Calculations with rev-vdW-DF2 in Quantum ESPRESSO 7.5 are used to identify which of 8 crystals of space group P-43m has a lattice parameter a of 6.10 Å, within 0.03 Å. The candidates are treated one at a time. The following table gives the mean atomic mass of every candidate, which is known in advance.

```
candidate  mean atomic mass (u)
Ga4C                      58.18
SiBr4                     69.54
PbBr4                    105.36
SnI4                     125.26
GeBr4                     78.45
SnBr4                     87.67
SnCl4                     52.10
ZrI4                     119.76
```

Among crystals of space group P-43m, a higher mean atomic mass has mostly gone with a larger lattice parameter a in earlier results, and the search makes use of this.

Starting with SnBr4, the calculation gives a lattice parameter a of 5.67 Å. Since the value is too low, a candidate with a higher mean atomic mass follows, namely PbBr4 with 105.36 u. The calculation gives 5.65 Å. The value obtained for PbBr4 departs from the target rather than approaching it. This shows that the mean atomic mass is not the only relevant factor, and further candidates are considered. As the value falls short of the target, the next candidate is chosen with a higher mean atomic mass. This is SnI4 (125.26 u), which yields 6.12 Å. This identifies the crystal sought, after three runs.